Which of 12 crystals that contain lanthanum has an elastic constant C33 of 93.8 GPa, to within 10.0 GPa? To answer this, the elastic constant C33 is calculated for individual candidates in turn, using SevenNet-0 in SevenNet 0.13.0.

Values of the formation energy from earlier calculations are available for all candidates and are tabulated below.

```
candidate,formation energy (eV/atom)
La3ScIn4 (I4mm),-0.4897
LaYAl2O6 (P4/mmm),-3.2831
La2PN (P4/nmm),-1.3886
LaLuGa2O6 (P4/mmm),-2.5098
LaTaSi2O8 (I-4m2),-2.8685
LaGaIn (P-6m2),-0.5646
La2PdPtBi2 (R3m),-1.0186
LaSc2BiO6 (P-3m1),-2.9327
La6ZnInC2 (P4/mmm),-0.2755
Li3LaAsP (P3m1),-1.0204
LiLa3In4 (I4mm),-0.4958
LaSc2AlO6 (P-3m1),-3.1120
```

Within crystals that contain lanthanum, earlier results show a lower elastic constant C33 for most of those with a higher formation energy. This serves as a guide in choosing among the candidates.

Starting with Li3LaAsP, the calculation yields an elastic constant C33 of 108.1 GPa.

The result lies above the target, so La2PdPtBi2 is taken next because of its higher formation energy of -1.0186 eV/atom. It gives 97.2 GPa.

This crystal meets the target of 93.8 GPa within the tolerance and is the one sought.